For YAgO3 (P6_3cm), the pressure is sought at which the volume per atom comes to 12.7 Å³, with a tolerance of 0.1 Å³. Each run uses PET-OMat-S as implemented in UPET. The available runs are restricted to the settings 0, 4, 8 and 16 GPa.

At 0 GPa, the first run yields 14.0 Å³. The last value was too high. Because pressure lowers the volume per atom, the search continued at 4 GPa, where the value is 13.6 Å³. A straight line through the last two runs reaches the target at about 13.0 GPa. The nearest available setting is 16 GPa, which gives 12.7 Å³. The result agrees with the target of 12.7 Å³ within the tolerance, so no further run is needed.